The question considered here is which of 12 crystals of four elements has a maximum zone-centre phonon frequency without LO shift of 512 cm⁻¹, within 20 cm⁻¹. The maximum zone-centre phonon frequency without LO shift is calculated for one candidate at a time with SevenNet-l3i5 in SevenNet.

Earlier calculations provide the mean nearest-neighbour distance for every candidate. These values are given in the following table.

```
candidate,mean nearest-neighbour distance (Å)
GaInBi2O6 (P-3m1),2.2416
Mg2TiMnO6 (P4/mmm),2.0136
SrTi2SnO6 (P4/mmm),2.1362
VAlCu4O6 (F222),1.9960
HfNbPb2O6 (P4/mmm),2.2308
SrHf2PbO6 (I-42m),2.2029
Cd4TeSeS2 (P3m1),2.6232
Ga2In3Sb3As2 (R3m),2.7039
Li4YSbO6 (C2),2.0655
In2CdSiO6 (P-6m2),1.9583
Ba3ZrTi2Se9 (P4mm),2.7254
ZrTaW2Si4 (Pm),2.5193
```

The selection is guided by a trend found earlier for crystals of four elements: those with a larger mean nearest-neighbour distance tend to have a lower maximum zone-centre phonon frequency without LO shift. The first candidate is Cd4TeSeS2, for which the maximum zone-centre phonon frequency without LO shift comes out as 267 cm⁻¹. The value lies below the target. The search therefore turns to GaInBi2O6, whose mean nearest-neighbour distance of 2.2416 Å is smaller, and obtains 514 cm⁻¹. This value agrees with the target of 512 cm⁻¹ within the tolerance, so this crystal is the one sought.